Goal: among 11 crystals of space group P4/mmm, one with a mean nearest-neighbour distance of 2.643 Å, within 0.020 Å. I run SevenNet-0 in SevenNet 0.13.0 on the candidates one after the other.

Candidates with their mean atomic mass, known in advance:

```
candidate   mean atomic mass (u)
ScHF2                      20.99
Na2TiWO6                   37.37
Sc2PBr                     50.20
MgPb3O4                    88.74
SrMgF4                     31.32
Ba2LiSbO4                  58.42
CrInCN                     48.21
CoPt6Si                   157.19
Ba2ZrPbO6                  66.91
Cs2CaV4O12                 36.93
Mg2HfTiO6                  37.10
```

From what I have seen before for crystals of space group P4/mmm, the mean atomic mass and the mean nearest-neighbour distance tend to rise together. I pick candidates on that basis.

The first candidate is Cs2CaV4O12, and its mean nearest-neighbour distance comes out as 1.918 Å.

That is too low, so next is a crystal with a higher mean atomic mass: CoPt6Si, at 157.19 u. It gives 2.643 Å.

Close enough to 2.643 Å. This is the one.